In this part I wanted to find out which of 9 crystals that contain tungsten has a minimum direct gap of 0.839 eV, within 0.007 eV. I calculated the minimum direct gap for one candidate at a time with rVV10 in VASP 6.6.1. For each candidate, the formation energy is known from earlier calculations, as shown in the following table.

```
candidate	formation energy (eV/atom)
W3MoSe2S6 (P3m1)	-0.7982
W3MoTe8 (P-6m2)	-0.0164
W4Te7Se (Pm)	-0.0157
WMo3Te6Se2 (P3m1)	-0.2103
WMoTe4 (Pmmn)	-0.0692
WMoTe4 (Pmma)	-0.0692
WSe2 (P6_3/mmc)	-0.4490
WMo3Te8 (Pmm2)	-0.1201
WMo3Te3Se5 (P3m1)	-0.3603
```

I chose the next candidate based on earlier results for crystals that contain tungsten, where a higher formation energy usually comes with a smaller minimum direct gap.

The first candidate I calculated was W3MoSe2S6, and its minimum direct gap came out as 0.949 eV. This was too high, so I chose a crystal with a higher formation energy next: WSe2, whose formation energy is −0.4490 eV/atom. It gave 1.397 eV. The result of WSe2 went against the trend I had assumed, which means the formation energy does not explain everything. I continued with the remaining candidates. Because the result was too high, I looked for a higher formation energy and chose W4Te7Se at −0.0157 eV/atom. I got 0.776 eV. To bring the result up, I went to WMoTe4 (Pmmn), which has a lower formation energy (−0.0692 eV/atom). Its result was 0.835 eV. I took this crystal as the answer, having made four runs.